For Sr2TiSnO6 (I4/m), the biaxial strain in the (100) plane is varied until the minimum direct gap equals 3.113 eV within 0.030 eV. All runs use PBEsol in VASP 6.6.1. Runs are restricted to the settings -4.5, -3, -1.5 and 0 %.

A first run at -4.5 % gives 3.427 eV. An extreme setting was used first and produced a result above the target. Only one side of the range is left to search. -3 % gave 3.311 eV. A straight line through the last two runs reaches the target at about -0.4 %. The nearest available setting, 0 %, gives 3.058 eV. The results at -3 % and 0 % bracket the target. At -1.5 %, in between, 3.188 eV is obtained. A target of 3.113 eV falls between the results of the adjacent settings -1.5 % and 0 %. Both miss the tolerance. The best available is 0 %, at 3.058 eV. The target is reached at about -0.6 % on a straight line between the two results.